### Target lattice parameter a of Ti2CoW (P4/mmm): scan over share of Co replaced by Ni

Calculations with PET-OMat-S in UPET 0.3.1 were run for Ti2CoW (P4/mmm) to find the share of Co replaced by Ni giving a lattice parameter a of 4.3558 Å, within 0.0040 Å. The available settings were 0, 33.3, 66.7 and 100 %, and no runs were made at other values.

We started at 33.3 %, which gave 4.3802 Å.
The value was above the target. Since a single run gave no direction, we tried 100 % next, which gave 4.4279 Å.
The last step went the wrong way, so the next run was made on the other side, at 0 %. It gave 4.3571 Å.
That result was close enough to 4.3558 Å, so the search stopped after three runs.